The aim is an in-plane stress of 2.180 GPa for Mg3Au (P6_3/mmc), with a tolerance of 0.200 GPa. The required biaxial strain in the (0001) plane is located by a series of PBEsol calculations in GPAW. The settings considered here are restricted to -1.6, -0.8, +0.8 and +1.6 %.

An initial run is made at +0.8 % and results in 1.196 GPa. It is known that more stretching needs more tensile stress. With the current value too low, the calculation was therefore repeated at +1.6 %, which yielded 2.306 GPa. This lies within the tolerance, and the search was concluded after two runs.